This section searches 12 crystals of space group Pm-3m for one whose maximum zone-centre phonon frequency without LO shift is 1304 cm⁻¹, within 40 cm⁻¹. Each candidate is calculated separately with r2SCAN in GPAW 26.7.0. For each candidate, the volume per atom has been determined in earlier calculations:

```
candidate,volume per atom (Å³)
Y3InC,23.7
Mg3ZnSe4,20.1
LaAl6,31.4
Lu3TlC,21.4
CeB6,10.0
SrB6,10.5
YB6,9.8
Sc3GeSn,25.0
Mg3ZnS4,17.3
CaB6,10.1
Lu3InC,21.5
Sc3SnC,18.5
```

The choice was guided by a trend found in earlier results for crystals of space group Pm-3m: where the volume per atom is larger, the maximum zone-centre phonon frequency without LO shift is mostly lower.

1. The search begins with Y3InC, which gives 344 cm⁻¹.
2. This result is too low, so a crystal with a smaller volume per atom is taken next: CeB6, with 10.0 Å³. It gives 1300 cm⁻¹.

As the result lies within the tolerance, the search ended with this crystal.